Selection among crystals that contain tin by Grüneisen parameter

Among 10 crystals that contain tin, one with a Grüneisen parameter of 1.59 to within 0.06 is sought. Candidates are calculated one after another, using PBEsol in Quantum ESPRESSO.

The table below lists the Debye temperature of each candidate, taken from earlier calculations.

| candidate | elastic Debye temperature (K) |
|---|---|
| Nb6SnSb (Pm-3) | 344.13 |
| Si5Sn3 (P-43m) | 360.62 |
| Ag3Sn (Cu3Au type) | 211.44 |
| Pt3Sn (Cu3Au type) | 261.12 |
| ZrNiSn (half-Heusler) | 394.87 |
| LiMgPdSn (F-43m) | 331.61 |
| ScAuSn (half-Heusler) | 278.16 |
| Sc3SnB (Pm-3m) | 491.71 |
| Si2SnPbO8 (Cmmm) | 604.43 |
| SiSn2 (I4_1/amd) | 277.06 |

The selection relies on a trend seen in earlier results for crystals that contain tin: a higher Debye temperature mostly accompanies a smaller Grüneisen parameter.

The search begins with Ag3Sn, which gives 2.72. Since the value exceeds the target, the search moves to a higher Debye temperature and takes ZrNiSn (394.87 K). Its result is 1.56. The value is within the tolerance of the target, so this is the crystal that was looked for, and two runs were needed.